This search goes through 12 crystals that contain copper to find one with a band gap of 0.9 eV within 0.1 eV. Candidates are calculated one by one using MVS in VASP. The geometries come from an earlier relaxation with HSE06.

The table below lists the mean atomic mass of each candidate, which is already known.

```
candidate     structure  mean atomic mass (u)
Al2CuAuS4           I-4                    55
AlCuS2            I-42d                    39
Cu4Se3C4SN4         R3m                    39
GaCuS2            I-42d                    49
ZnGaCuS3             Cm                    49
CuInS2            I-42d                    61
Zn2GaCuTe4        I-42m                    97
GaCuSe2           I-42d                    73
GaCdCuS3             Cm                    57
GaInCu2S4           I-4                    55
Cu2HgGeS4         I-42m                    66
ZnGa2CdCu2S6         P1                    53
```

For crystals that contain copper, earlier results suggest that the mean atomic mass and the band gap move in opposite directions: a higher mean atomic mass mostly means a smaller band gap. The choice of candidate follows this rule.

1. Our first candidate, ZnGaCuS3, gives a band gap of 1.4 eV.
2. To bring the result down, we choose CuInS2, whose mean atomic mass of 61 u is higher. Its result is 0.9 eV.

This is the one we were looking for, found after two runs.